This search looked for the share of Sb replaced by As that brought the longitudinal speed of sound of GaSb (zinc blende) to 3.94 km/s, with a tolerance of 0.03 km/s, using MACE-MPA-0 in MACE 0.3.16. The workflow allowed runs at 0, 25, 50, 75 and 100 % and at no other settings.

A first calculation was made at 25 %. The result was 4.01 km/s. Being too high, the first result alone did not indicate which way to move. A second run at 50 % gave 4.09 km/s. A straight line through the last two runs reached the target at about 3 %. The nearest setting available was 0 %, which gave 3.94 km/s. This was within the tolerance of the target, and the search ended after three runs.